Search among 10 films that contain aluminium for an electron affinity of 2.9 eV, within 0.1 eV. Each electron affinity is calculated separately, with PBEsol+D3 in GPAW. The crystal structures were relaxed beforehand with a different method, r2SCAN.

Each candidate has a known band gap from earlier work. The values are these:

| candidate | crystal structure | film | band gap (eV) |
|---|---|---|---|
| MgAl2C2(10-11) | P-3m1 | 10.5 Å | 1.6 |
| AlGa4As4P(100) | Imm2 | 6.0 Å | 0.3 |
| InAlSb2(11-20) | R3m | 4.5 Å | 1.3 |
| Al2InBP4(11-20) | P3m1 | 5.6 Å | 0.3 |
| AlSb(110) | zinc blende | 13.2 Å | 0.7 |
| AlP(110) | zinc blende | 9.7 Å | 1.0 |
| AlN(10-10) | wurtzite | 16.2 Å | 2.8 |
| GaAlN2(010) | Cm | 7.9 Å | 2.2 |
| Al2GaAs3(11-20) | P3m1 | 4.0 Å | 1.9 |
| AlGa4Sb5(100) | Imm2 | 4.3 Å | 1.0 |

Earlier results for films that contain aluminium show a trend. Those with a larger band gap mostly have a smaller electron affinity. This guides the choice.

1. The first candidate is Al2InBP4(11-20). Its electron affinity comes out at 4.8 eV.
2. Too high. Next comes a crystal with a larger band gap, GaAlN2(010) (2.2 eV). Result: 3.5 eV.
3. The result is above the target. So the next pick is AlN(10-10), with a larger band gap of 2.8 eV. It gives 2.9 eV.

That is close enough to 2.9 eV. This crystal is the answer.